Among 12 single layers, the aim is to find one with an ionisation energy of 5.288 eV, within 0.100 eV, calculating one candidate at a time with r2SCAN+rVV10 in the unnamed code. Earlier calculations give the band gap of each candidate, as listed below.

| candidate | band gap (eV) |
|---|---|
| InTe | 1.97 |
| Bi2Te3 | 1.30 |
| VCrP2Se8 | 0.27 |
| CrCl3 | 2.60 |
| Pt2Sn3S10 | 2.00 |
| In2Se3 | 1.68 |
| PbIBr | 2.82 |
| WTe2 | 1.18 |
| Ag2WSe4 | 1.32 |
| MnSb2F12 | 2.78 |
| BP | 1.08 |
| SnTe | 0.94 |

Among single layers, a larger band gap has mostly gone with a higher ionisation energy in earlier results, and the choice of candidates follows this.

The first candidate is WTe2, with an ionisation energy of 4.881 eV. Next comes Ag2WSe4, chosen for its larger band gap of 1.32 eV because the last result was too low, and it yields 5.311 eV. The tolerance is satisfied, which identifies this crystal as the one the search was looking for.